At which strain along [010] under uniaxial stress does AlGa2N3 (Imm2) reach a minimum direct gap of 2.31 eV, within 0.01 eV? We answer this with PBEsol calculations in the unnamed code. The available settings are -1, 0, +1 and +2 %, and runs are limited to these.

Starting at +1 %, the calculation yields 2.36 eV.

The value is above the target. With only one point, the direction is unclear, so we try 0 % and get 2.41 eV.

Drawing a straight line through the last two points puts the target near +2.0 %. We run the closest available setting, +2 %, and get 2.31 eV.

After three runs, +2 % gives 2.31 eV, which meets the target of 2.31 eV.

The runs described above are listed below in the order they were made.

| strain (%) | minimum direct gap (eV) |
|---|---|
| 1 | 2.36 |
| 0 | 2.41 |
| 2 | 2.31 |